For ZnTe (zinc blende), the lattice parameter a depends on the pressure. Runs with PET-OMAD-S in UPET are used to find where it equals 6.02 Å, within 0.01 Å. Runs are possible at 0, 1.5, 3 and 4.5 GPa and at no other setting.

A first calculation at 0 GPa gives 6.07 Å. The current value is too high. Since pressure usually shortens the lattice parameters, the setting should move accordingly. The next run uses 3 GPa. Its value is 5.97 Å. A linear estimate from the last two runs puts the target near 1.5 GPa. We run at 1.5 GPa, the closest available setting, and obtain 6.02 Å. The tolerance is satisfied. The search therefore ends.